### Searching among crystals that contain nitrogen for a chosen density

Among 12 crystals that contain nitrogen, we look for one with a density of 16.2 g/cm³, within 0.4 g/cm³. The density is calculated for one candidate at a time with LAK in VASP 6.6.1.

The following table shows the mean atomic mass of each candidate, a property available before the search begins.

| candidate | mean atomic mass (u) |
|---|---|
| YSc4N5 (Immm) | 33.9 |
| TaN (rock salt) | 97.5 |
| Zr2NbCN2 (Imm2) | 52.6 |
| BaBe2N2 (I4/mcm) | 36.7 |
| Zr2RuN3 (P-3m1) | 54.3 |
| MgSiN2 (I-42d) | 20.1 |
| AlIn3N4 (P-43m) | 53.4 |
| VWCN (R3m) | 65.2 |
| AlGaAsN (P3m1) | 46.4 |
| YAlN2 (P4/mmm) | 36.0 |
| TaWN (P3m1) | 126.3 |
| ZrHfCN (R3m) | 73.9 |

For crystals that contain nitrogen, earlier results suggest a useful rule: where the mean atomic mass is higher, the density is mostly higher too. This helps decide which candidate to try.

1. We start with YAlN2. Its density is 4.9 g/cm³.
2. To bring the value up toward the target, we take TaWN, with a higher mean atomic mass of 126.3 u. Its result is 16.1 g/cm³.

The target of 16.2 g/cm³ has now been reached closely enough, and this crystal ends the search after two runs.